Calculations with r2SCAN+SOC in the unnamed code are used to answer one question: at which pressure does Li2HfF6 (P-31m) reach a lattice parameter a of 4.8338 Å, within 0.0100 Å? The available settings are limited to 0, 3, 6 and 9 GPa. Other settings cannot be computed.

We start at 3 GPa. The result is 4.8658 Å.
Here the result is too high. Since pressure usually shortens the lattice parameters, we can tell where to look rather than guess. The next run uses 9 GPa, and it yields 4.7540 Å.
Drawing a straight line through the last two results, we expect the target near 4.7 GPa. We run at 6 GPa, the closest setting available, and obtain 4.8050 Å.
The settings 3 GPa and 6 GPa are neighbours, and the target of 4.8338 Å lies between their results. Neither result is within the tolerance, though. The closest is 6 GPa, with 4.8050 Å. A straight line between the two results reaches the target at about 4.6 GPa.